Goal: among 14 crystals of three elements, a crystal with a minimum direct gap of 5.45 eV (within 0.20 eV). Each candidate was run singly with rSCAN in VASP. The mean nearest-neighbour distance of each candidate was already known from earlier calculations:

```
candidate	structure	mean nearest-neighbour distance (Å)
B2SbAs	R3m	2.130
ZnSiN2	P3m1	1.774
GaAlN2	P3m1	1.903
AlSbO4	P3_221	1.769
ZnBeSe2	P3m1	2.292
SiSnC2	P-4m2	1.983
Si2GeO6	C222	1.622
SnSiO4	I-4	1.673
Ga2InAs3	P3m1	2.483
Ba2SbCl	R-3m	3.421
In3As2P	P3m1	2.598
YHO2	Pnma	1.483
KTaO3	cubic perovskite	2.161
AlInAs2	R3m	2.499
```

Earlier results for crystals of three elements showed that those with a larger mean nearest-neighbour distance mostly had a smaller minimum direct gap. This guided the choice of candidates.

Run 1 was on B2SbAs. The minimum direct gap came to 1.27 eV.

Too low, so a crystal with a smaller mean nearest-neighbour distance was taken next: YHO2 (mean nearest-neighbour distance 1.483 Å). It gave 5.38 eV.

That matched the target of 5.45 eV within the tolerance, and the search among crystals stopped here.